Screening crystals that contain magnesium for a target band gap

One at a time, candidates from 13 crystals that contain magnesium are calculated with r2SCAN in GPAW, until one shows a band gap of 4.527 eV within 0.100 eV. The following values of formation energy come from earlier calculations on the candidates.

```
candidate            formation energy (eV/atom)
Mg3SnPb2Se6 (C2/m)                      -0.9729
Y2MgAg2Sn (P3m1)                        -0.4017
MgCu2GeTe4 (I-4)                        -0.3359
MgSnSb2 (R3m)                           -0.1653
Mg3Sb2As2P2 (Cmm2)                      -0.1881
CsMgBr3 (R-3m)                          -2.0143
Mg3Sb2As2P2 (P-42m)                     -0.1852
MgAl2N2F2 (F-43m)                       -1.9001
MgHgBi (P4/nmm)                         -0.1014
Mg2AlCuSe4 (I-42m)                      -1.0979
Mg10TlPb (C2)                           -0.0263
Mg2SiGeP4 (I-4)                         -0.4679
Mg3Se2S (P-3m1)                         -1.5320
```

In earlier results for crystals that contain magnesium, formation energy and band gap have mostly moved in opposite directions, a higher formation energy going with a smaller band gap. This helps decide which candidate to try.

First, MgAl2N2F2 is calculated. Its band gap is 1.636 eV. Too low, so CsMgBr3 is tried next, with a lower formation energy of -2.0143 eV/atom. Its result is 4.542 eV. That matches the target of 4.527 eV, and the search stops with this crystal.